## Finding the share of Ti replaced by Zr that gives TiSi (Cmmm) the wanted lattice parameter c

At which share of Ti replaced by Zr does the lattice parameter c of TiSi (Cmmm) reach 3.7803 Å, within 0.0020 Å? I ran PET-MAD-S 1.6 calculations in UPET 0.3.1 to find out. The runs are limited to the following settings: 0, 6.25, 12.5 and 25 %.

Starting point 12.5 %, result 3.7903 Å. That's too high, and one run doesn't show which way to go, so the next is at 0 %. It gives 3.7804 Å. Good enough. The search ends here, after two runs in total.